Selecting a crystal by formation energy among crystals that contain ruthenium

Among 15 crystals that contain ruthenium, a crystal with a formation energy of -1.8112 eV/atom, within 0.0900 eV/atom, is sought. Each formation energy comes from a PBE calculation in the unnamed code, done one candidate after another.

From earlier calculations, the mean nearest-neighbour distance is known for every candidate:

| candidate | structure | mean nearest-neighbour distance (Å) |
|---|---|---|
| Zn2RhRu | Heusler | 2.618 |
| Pt3Ru5 | Pmm2 | 2.690 |
| Co2RuSi6 | Immm | 2.340 |
| KHf2RuO6 | C2/m | 2.068 |
| TiTaNb5Ru7 | Amm2 | 2.661 |
| MnCo2Ni2Pt2Ru | P4/mmm | 2.543 |
| GdPdRuSi2 | I-4m2 | 2.569 |
| Co3RuSi3Ge | R3 | 2.346 |
| ScZn2Ru | Heusler | 2.722 |
| Sr2ZrRuO6 | P4/mmm | 2.174 |
| Co4RuSi10 | Immm | 2.330 |
| NiRuSiSn | Pmn2_1 | 2.415 |
| NiPtRu3Si5 | P4mm | 2.526 |
| ZrRuPb2O6 | P4/mmm | 2.183 |
| Hf3RuN2 | Cc | 2.170 |

For crystals that contain ruthenium, earlier results indicate that the formation energy is mostly higher where the mean nearest-neighbour distance is larger, which informs the choice of candidate.

1. Co2RuSi6 is the first candidate. Its formation energy is -0.3894 eV/atom.
2. Since the result is too high, KHf2RuO6 is chosen for its smaller mean nearest-neighbour distance (2.068 Å). It gives -2.3253 eV/atom.
3. Drawing a straight line through the last two results points to a mean nearest-neighbour distance of about 2.140 Å. Hf3RuN2, with 2.170 Å, is nearest among those left and gives -0.8875 eV/atom.

The search ends without a match. Based on the results so far and the rule guiding the search, the wanted crystal should have a mean nearest-neighbour distance between 2.068 Å and 2.170 Å, but none of the untried candidates falls in that range. The closest result was that of KHf2RuO6, at -2.3253 eV/atom.